Among 9 crystals of space group I-42m, one is sought whose density of states near the Fermi level is 0.298 states/eV per atom, within 0.020 states/eV per atom. Each candidate is calculated in turn, using LDA in VASP. The following table collects known values. It lists the mean nearest-neighbour distance of each candidate, as found in earlier calculations.

```
candidate	mean nearest-neighbour distance (Å)
Fe2SiO4	1.73
CaRu2PbO6	2.04
SrCaRu2O6	2.03
Cu2SiO4	1.72
Cu3AsSe4	2.35
ZnCu2PbS4	2.30
Co2SiO4	1.72
Cu3SbTe4	2.55
Cu3SbSe4	2.38
```

The choice is guided by earlier results. For crystals of space group I-42m, those with a larger mean nearest-neighbour distance mostly show a lower density of states near the Fermi level.

The first calculation is for Fe2SiO4. Its density of states near the Fermi level is 0.731 states/eV per atom. The result is too high. The next candidate is Cu3AsSe4, with a larger mean nearest-neighbour distance of 2.35 Å. It gives 0.308 states/eV per atom. That matches the target. No further crystal needs to be checked.